The task is to find the biaxial strain in the (010) plane at which TaW5Mo2 (Pm) has a density of 16.520 g/cm³, within 0.040 g/cm³. The calculations are carried out with EAM in LAMMPS. The set of available settings is limited to -2, -1, 0, +1 and +2 %.

The first run, at +2 %, gives 16.311 g/cm³. The value so far is too low. Since stretching a crystal usually lowers its density, the next setting should be 0 %, which gives 16.687 g/cm³. From a straight line through the two most recent points, the target lies near +0.9 %. At +1 %, the nearest available setting, the result is 16.494 g/cm³. The target of 16.520 g/cm³ is met within the tolerance, and the search ends here.